The question is which biaxial strain in the (001) plane gives BaTi2PbO6 (P4/mmm) a mean nearest-neighbour distance of 2.119 Å, within a tolerance of 0.001 Å. Each step is a calculation with PBEsol, carried out in VASP. Because runs can only be performed at -2.25, -1.5, -0.75 and 0 %, the question comes down to choosing among these settings.

The first run, at 0 %, gives 2.132 Å.

It is known that stretching a crystal usually moves its atoms apart. Since the value found so far is too high, the search shifts accordingly to -1.5 %, where the result is 2.119 Å. This is within the tolerance of the target value, so no further runs are needed.